Using Quantum ESPRESSO with PBEsol, several runs were made to find the strain along [001] under uniaxial stress at which SiGe3 (P-4m2) has a longitudinal speed of sound of 5.517 km/s, allowing a difference of 0.007 km/s. It should be kept in mind that runs are possible only at 0, +1.5, +3 and +4.5 %.

A first run is made at 0 %, and it gives 5.601 km/s.

Since the first result was too high and it came from the setting at the very end of the range, the search had to move in the only direction left. This led to +1.5 %, which gave 5.566 km/s.

A straight line through the last two runs reaches the target at about +3.6 %. The nearest setting available is +3 %, which gives 5.520 km/s.

With this value inside the tolerance, the search is finished.